At which biaxial strain in the (001) plane does the maximum zone-centre phonon frequency without LO shift of In4SbAsP2 (P-4m2) come to 306 cm⁻¹? The tolerance is 1 cm⁻¹. To answer this, I ran PBEsol calculations in VASP. Results can be computed for -1.5, -0.75, 0, +0.75 and +1.5 %, but not for any other setting.

I started at 0 %. This gives 302 cm⁻¹. This is too low. One result is not enough to tell which way to change the setting. I therefore tried -1.5 %, which gives 311 cm⁻¹. The last two runs define a straight line. This line reaches the target at roughly -0.67 %. The run at the nearest setting, -0.75 %, gives 306 cm⁻¹. This value is close enough to 306 cm⁻¹. No further runs are needed.

All runs are collected in the following table. They appear in the order in which they were done.

```
strain (%),"max. phonon at Γ, no LO shift (cm⁻¹)"
0,302
-1.5,311
-0.75,306
```